Using PBEsol calculations in VASP 6.6.1, one crystal at a time, we look among 12 crystals that contain scandium for a formation energy of -0.409 eV/atom, within 0.100 eV/atom. Earlier calculations give the mean nearest-neighbour distance of each candidate, as listed in the table below.

| candidate | structure | mean nearest-neighbour distance (Å) |
|---|---|---|
| ScAgS2 | I-42d | 2.454 |
| YScAl2N4 | R3m | 2.163 |
| ScVO4 | Cmcm | 1.769 |
| Sc4Cu3Ru | Im-3m | 2.770 |
| KScI2N2 | P4/mbm | 2.309 |
| Cs6Y2ScAs3Se3 | P-62m | 3.062 |
| LuScAl2O6 | P-3m1 | 1.918 |
| LaSc2AlO6 | R32 | 1.954 |
| ScTaCO | P-6m2 | 2.177 |
| Sc2AlInN4 | P2/m | 2.175 |
| Y3Sc2AlN6 | Cm | 2.211 |
| ScBiSeO2 | I4mm | 2.348 |

To guide the choice, we use what earlier results for crystals that contain scandium show, namely that a larger mean nearest-neighbour distance usually comes with a higher formation energy. We start with KScI2N2, for which the calculation gives -1.029 eV/atom. Since the result is too low, we choose ScAgS2, whose mean nearest-neighbour distance of 2.454 Å is larger. The calculation gives -1.104 eV/atom. The step to ScAgS2 went against the rule of thumb and away from the target. The mean nearest-neighbour distance alone does not settle the matter, so we go on. We are below the target and therefore move to a larger mean nearest-neighbour distance. For Sc4Cu3Ru, at 2.770 Å, we find -0.340 eV/atom. With this result the search ends, since the crystal matches the target of -0.409 eV/atom.